This search uses WC in FLEUR to find the biaxial strain in the (001) plane at which KCl (rock salt) reaches a minimum direct gap of 5.125 eV within 0.010 eV. Keep in mind that a different method, PBE, was used to relax the crystal structures before these calculations were done. Runs were not possible at arbitrary settings. We could use -3.6, -2.4, -1.2 and 0 % and no others.

The first run, at −3.6 %, gives 5.155 eV.

We started at the edge of the range of settings. That result was too high, which left only the settings on one side as candidates. Of these, −1.2 % came next, with a result of 5.053 eV.

Assuming the result changes linearly through the last two runs, the target lies at about −2.9 %. Using the nearest possible setting, −2.4 %, we obtain 5.105 eV.

Neither −3.6 % nor −2.4 % gives a result within the tolerance, although the target of 5.125 eV lies between them and they are neighbours among the available settings. We therefore take −2.4 % as the closest, with 5.105 eV. If the result changed linearly between the two, the target would be reached at about −2.9 %.